Among 12 crystals that contain selenium, a crystal with a band gap of 0.644 eV, within 0.080 eV, was sought. Candidates were calculated one after another using PBEsol+SOC in Elk 10.4.9. The geometries had been relaxed with a different method, PBEsol, prior to these calculations. The table below gives the known mean atomic mass of each candidate.

```
candidate,mean atomic mass (u)
Rb2Se (antifluorite),83.30
Cu3TeSe (P4mm),79.44
Li2Se (antifluorite),30.95
LaSe (rock salt),108.94
InSe (rock salt),96.90
ZrSe (rock salt),85.10
SnSe (rock salt),98.84
PdSe2 (Pa-3),88.12
Na2Se (antifluorite),41.65
K2Se (antifluorite),52.39
CdSe (zinc blende),95.69
Cd2SeS (P-4m2),83.96
```

Among crystals that contain selenium, a higher mean atomic mass had mostly gone with a smaller band gap in earlier results, and the choice was guided by this. The first candidate was Rb2Se, with a band gap of 1.727 eV. The result was above the target, so the next candidate had a higher mean atomic mass. This was SnSe (98.84 u), which gave 0.210 eV. The last two results, joined by a straight line, suggested a mean atomic mass of about 94.39 u. The next run was therefore for CdSe, at 95.69 u, and gave 0.355 eV. The result was below the target, so the next candidate had a lower mean atomic mass. This was ZrSe (85.10 u), which gave 0.000 eV. Against the rule of thumb, the value for ZrSe lay further from the target, so mean atomic mass was not all that counted. More candidates followed. Being too low, the value called for a crystal with a lower mean atomic mass. Cd2SeS, at 83.96 u, was chosen and gave 0.598 eV. This crystal was accepted as the one sought, which ended the search.